Finding the biaxial strain in the (10-10) plane that gives a target minimum direct gap for Al2GaSb3 (P3m1)

For Al2GaSb3 (P3m1), I searched for the biaxial strain in the (10-10) plane that gives a minimum direct gap of 0.416 eV within 0.010 eV, using PBEsol in the unnamed code. There are no runs outside 0, +0.8, +1.6 and +2.4 %, so intermediate settings cannot be checked.

The initial calculation at 0 % gives 0.498 eV. Result of the first run is too high, and it was taken at the outermost setting. The search therefore continues on the only side left, with +1.6 %, giving 0.328 eV. A straight-line estimate through the last two runs gives about +0.77 %. Running the nearest setting, +0.8 %, yields 0.415 eV. The target was 0.416 eV, and this result is within the tolerance, which ends the search.